Sequential PBE calculations in the unnamed code are used to identify, among 12 crystals of space group P-3m1, a crystal with a maximum zone-centre phonon frequency without LO shift of 558.05 cm⁻¹ within 30.00 cm⁻¹. Previously calculated volumes per atom for all candidates are as follows.

```
candidate   volume per atom (Å³)
Zr2GeO6                     10.6
CuPtSn2                     20.2
Mg3ZrSn2O9                  13.8
ZrTi2Pb3O9                  13.4
SrCd2As2                    26.4
SrAl2GaSi                   23.5
Cs2NaPb3I9                  52.0
Mg2ZnO3                      9.8
ScAlCu2O4                   11.6
YIn2N3                      13.6
Sr3MgNb2O9                  13.2
TaNbC                       14.1
```

Among crystals of space group P-3m1, previous calculations indicate that those with a larger volume per atom mostly have a lower maximum zone-centre phonon frequency without LO shift, which is used to select the next candidate.

The first candidate, ZrTi2Pb3O9, gives a maximum zone-centre phonon frequency without LO shift of 802.24 cm⁻¹. This is above the target, so the next candidate has a larger volume per atom: SrAl2GaSi, with a volume per atom of 23.5 Å³. It gives 345.82 cm⁻¹. Linear estimate: volume per atom of about 18.8 Å³. Among the remaining candidates, CuPtSn2 (20.2 Å³) is nearest and yields 206.76 cm⁻¹. Contrary to the rule, the result for CuPtSn2 is further from the target. Volume per atom therefore does not fully control the result. The next candidate, YIn2N3, was chosen for its smaller volume per atom of 13.6 Å³, because the previous value was too low. It gave 545.82 cm⁻¹. This crystal is therefore identified as the one sought, and no further candidates are examined.